At which biaxial strain in its plane does the electron affinity of Sn4TeSe3 (single layer) reach 3.63 eV, within 0.01 eV? I answer this with PBEsol calculations in VASP 6.6.1. My calculations cover 0, +0.75, +1.5 and +2.25 % and nothing else.

My first run is at 0 % and yields 3.52 eV.

The first run uses the setting at one end of the range and gives a value that is too low. Only settings on one side remain, so +1.5 % comes next. It gives 3.59 eV.

A straight line through the last two runs reaches the target at about +2.36 %. The nearest available setting is +2.25 %, which gives 3.63 eV.

This is within the tolerance, so I stopped after three runs.